Our target is a change in volume per atom of -1.80 %, with a tolerance of 0.20 %, somewhere among 10 point defects in crystals that contain vanadium. We calculate the candidates one by one with PBE+D3(BJ) in VASP 6.6.1. The following table gives the distance to the site's neighbours for each candidate, as obtained in earlier calculations.

```
candidate  crystal structure                      defect  mean distance to neighbours (Å)
VW3S8                  P-6m2                    16.7% Bi                           2.7979
V2W2TeS7                P3m1                     14.3% P                           2.4266
VS2                CdI2 type  Te-doped, cell of 27 atoms                           2.6698
VAsO5                 Pmn2_1  Mo-doped, cell of 28 atoms                           1.9105
VWSe2S2                P-6m2  Br-doped, cell of 24 atoms                           2.6106
VInP2Br2               P-6m2                    12.5% Si                           2.4552
VMo3S8                  Pmm2  Re-doped, cell of 24 atoms                           2.3892
VMo3Te2S6               P3m1   P-doped, cell of 36 atoms                           2.4314
VW3Se4S4               P-6m2                     8.33% I                           2.7480
VInP2I2                P-6m2  Cl-doped, cell of 24 atoms                           2.8059
```

To choose the next candidate, the workflow relies on earlier results for point defects in crystals that contain vanadium: in these, a larger distance to the site's neighbours mostly comes with a larger change in volume per atom.

The first candidate is Br-doped VWSe2S2, and its change in volume per atom comes out as 0.17 %.

The result is above the target. We move to a crystal with a smaller distance to the site's neighbours, Re-doped VMo3S8 at 2.3892 Å, and obtain -1.93 %.

Its result is within the tolerance, so the search stops here with this crystal as the answer.